# Locating a specified band gap among crystals of space group I-42d

This memo records a search among 14 crystals of space group I-42d for a band gap of 6.47 eV within 0.20 eV, calculating one candidate at a time with optB88-vdW in CP2K. Known mean nearest-neighbour distances of the candidates, from earlier calculations, are as follows.

```
candidate  mean nearest-neighbour distance (Å)
GaAuS2                                   2.383
CdGeAs2                                  2.549
GaCuTe2                                  2.637
InCuTe2                                  2.692
GeSnN2                                   2.078
InAuTe2                                  2.810
SiO2                                     1.628
CdSnSb2                                  2.877
GaAlAs2                                  2.486
AlAgTe2                                  2.703
LiAlSe2                                  2.447
AgGaS2                                   2.385
GaAlP2                                   2.381
LiAlO2                                   1.830
```

Guide for crystals of space group I-42d: a larger mean nearest-neighbour distance mostly means a smaller band gap, according to earlier results. The first candidate is LiAlO2, with a band gap of 5.21 eV. To raise the value, a crystal with a smaller mean nearest-neighbour distance is taken: SiO2, at 1.628 Å. Its result is 6.56 eV. This crystal satisfies the requirement, so no further candidates are checked. Total: two runs.